The search looked for a minimum direct gap of 3.360 eV, within 0.100 eV, among 13 crystals of space group Pmm2. Each candidate was calculated in turn in VASP at the G0W0@PBE level. Before these calculations, all structures had been relaxed with PBE. Each candidate's mean atomic mass had been known before the search and is given here.

| candidate | mean atomic mass (u) |
|---|---|
| BaMgTi2O6 | 35 |
| BaPbAsI | 137 |
| BC2N | 12 |
| MgZn3O4 | 36 |
| SrZrTiPbO6 | 53 |
| Sr2TiSnO6 | 44 |
| ScTaPb2O6 | 74 |
| LiHf2AlO6 | 49 |
| ZrHf2GeO8 | 54 |
| AlIn3As2P2 | 73 |
| ZnCdTeSe | 96 |
| AlInSbP | 74 |
| BaCaTi2O6 | 37 |

For crystals of space group Pmm2, earlier results indicated that the minimum direct gap was mostly smaller where the mean atomic mass was higher. This rule guided the search. The first candidate was Sr2TiSnO6, whose minimum direct gap came out as 4.435 eV. Since the value exceeded the target, the next candidate was ScTaPb2O6, with a higher mean atomic mass of 74 u. Its result was 3.431 eV. With this result the crystal sought was found, and no further candidates were calculated.